Adjusting the biaxial strain in the (001) plane to obtain a chosen density for CoNi5Ir2Si8 (Pm)

This study searches for the biaxial strain in the (001) plane that brings the density of CoNi5Ir2Si8 (Pm) to 7.658 g/cm³, to within 0.020 g/cm³, using r2SCAN calculations in VASP 6.6.1. Only the settings 0, +1.5, +3 and +4.5 % were available for the runs.

At 0 %, the first calculation gives a value of 7.968 g/cm³. At this point the result is too high. It is known that stretching a crystal usually lowers its density. This points the search toward +3 %, where the value is 7.663 g/cm³. This is within the tolerance of the target, so the search ends here.